The task is to locate the share of Al replaced by Mn for which the maximum atomic spin moment of AlNi (CsCl type) equals 3.333 μB, with a tolerance of 0.002 μB. All runs use PBEsol in Quantum ESPRESSO. Calculations are available only at 25, 50, 75 and 100 %, so the question can be answered only for these settings.

For the first run, at 50 %, the value obtained is 3.201 μB.

With the result below the target and no direction yet known, a second run at 100 % is needed. It gives 3.333 μB.

Since the target of 3.333 μB is met within the tolerance, the search stops here.